**Selection from crystals that contain strontium by density**

Which of 14 crystals that contain strontium has a density of 6.28 g/cm³, within 0.20 g/cm³? Candidates were calculated one at a time with r2SCAN+rVV10 in VASP 6.6.1.

The table below lists the known mean atomic mass of each candidate.

| candidate | structure | mean atomic mass (u) |
|---|---|---|
| SrMgSe2 | P4/mmm | 67 |
| Sr2N | R-3m | 63 |
| SrRh2Ge2 | I4/mmm | 88 |
| Sr3PbO4 | I4mm | 67 |
| BaSrZr2O6 | P4/mmm | 50 |
| SrSc2B2O7 | R32 | 26 |
| Sr2ZrPbO6 | Pmm2 | 57 |
| SrLaAlO4 | I4mm | 45 |
| SrGeO3 | cubic perovskite | 42 |
| SrAl2PbO6 | P4/mmm | 44 |
| BaSrHf2O6 | Cmmm | 68 |
| BaSrTi2O6 | Fm-3m | 42 |
| SrAl2B2O7 | R32 | 23 |
| Sr2HfTaO6 | P4/mmm | 63 |

The choice was guided by earlier results for crystals that contain strontium, in which a higher mean atomic mass mostly went with a higher density.

Sr2HfTaO6 came first and gave a density of 7.81 g/cm³.

Being too high, the result pointed to a lower mean atomic mass. SrLaAlO4 (45 u) was calculated next and gave 5.99 g/cm³.

A linear estimate from the last two results pointed to a mean atomic mass of about 48 u. The nearest remaining candidate was BaSrZr2O6 (50 u), which gave 5.77 g/cm³.

Against the rule of thumb, BaSrZr2O6 took the result further from the target. The mean atomic mass was clearly not the only factor, and the search continued. Being too low, the result pointed to a higher mean atomic mass. Sr2ZrPbO6 (57 u) was calculated next and gave 6.45 g/cm³.

This one fell within the tolerance and was taken as the result of the search for 6.28 g/cm³.